At which pressure does the lattice thermal conductivity at 300 K of SiC (zinc blende) reach 465 W/(m K), within 5 W/(m K)? We answer this with PET-OMat-S calculations in UPET 0.3.1. Calculations exist for 0, 3, 6 and 9 GPa and for no other settings.

First run: 0 GPa, giving 426 W/(m K). The first run used an end setting and gave a value that was too low. Only settings on one side remain. The next is 6 GPa, which gives 498 W/(m K). A linear estimate from the last two runs points to about 3.2 GPa. We run the nearest setting, 3 GPa, and get 463 W/(m K). This is within the tolerance, so the search ends.

Here are all the runs, in the order they were carried out.

```
pressure (GPa)  lattice thermal conductivity at 300 K (W/(m K))
0                                                           426
6                                                           498
3                                                           463
```